The aim here is to find the strain along [0001] under uniaxial stress at which Sc2AlInN4 (R-3m) attains a minimum direct gap of 1.904 eV, to within 0.010 eV. The answer comes from calculations with PBEsol, run in VASP 6.6.1. Within this study, a crystal can be computed at -2, -1, 0, +1 and +2 % only.

The first run, at 0 %, gives 2.025 eV.

Too high, then, though one run cannot tell which way to adjust. A second run at -1 % produces 2.080 eV.

A straight line through the previous two results meets the target at approximately +2.2 %. Running at the nearest available setting, +2 %, gives 1.905 eV.

With this result inside the tolerance, the search is complete after three runs.